We search 11 crystals that contain silicon for a formation energy of -2.4541 eV/atom, within 0.1000 eV/atom, running PBEsol in VASP 6.6.1 for one candidate at a time.

The candidates and their mean nearest-neighbour distance, as found in earlier calculations, are these:

```
candidate            mean nearest-neighbour distance (Å)
Si2GeN4 (I-42d)                                   1.7592
Si2Sn (P6/mmm)                                    2.6383
PtIrSiGe (P2_1/m)                                 2.4247
NaLaSi2O6 (P4/mmm)                                1.9371
Ag2Au3Pd2Si3 (P2/m)                               2.5377
LaSi (Pnma)                                       2.8003
Ga2Si2O7 (C2/c)                                   1.6649
Li2SiTe3 (Imm2)                                   2.5632
SiSn2Pb (P3m1)                                    2.6741
V2Si3C5 (P3m1)                                    1.8952
Si7Ge8Sn (Pm)                                     2.4036
```

The choice is guided by earlier results for crystals that contain silicon, where a larger mean nearest-neighbour distance mostly went along with a higher formation energy. Candidate one: Si2Sn. Result: 0.3505 eV/atom. The value is above the target. A smaller mean nearest-neighbour distance is therefore sought, and Ga2Si2O7 (1.6649 Å) is calculated next, giving -2.4359 eV/atom. The result is close enough to -2.4541 eV/atom, so we have found the crystal we were after.